A search among crystals of space group Amm2 for a given minimum optical phonon frequency

Among 12 crystals of space group Amm2, we look for a minimum optical phonon frequency of 59 cm⁻¹, within 4 cm⁻¹, and run PET-OMat-S in UPET 0.3.1 on one candidate at a time. Each candidate already has a calculated bulk modulus, shown in the table.

```
candidate   bulk modulus (GPa)
CoPd3Ge2                 130.5
MgCo3O4                  114.0
Co3Ni3W2                 255.7
MnFeNi5Pd                171.8
TiAl2CoPt2               175.6
FePtB2                   231.9
KHf2BiO6                 136.2
Ta2Cr3CN4                296.9
AlB3P4                   122.6
VMnAl2B2                 161.0
Zr3Ta3In4                116.9
AlIn3BiAs3                44.6
```

Earlier results for crystals of space group Amm2 show that those with a higher bulk modulus mostly have a higher minimum optical phonon frequency. This guides the choice of candidates. Zr3Ta3In4 comes first and gives 50 cm⁻¹. Too low. The next candidate, CoPd3Ge2, has a higher bulk modulus (130.5 GPa) and yields 62 cm⁻¹. It is the crystal the search is after, so no further candidate is checked.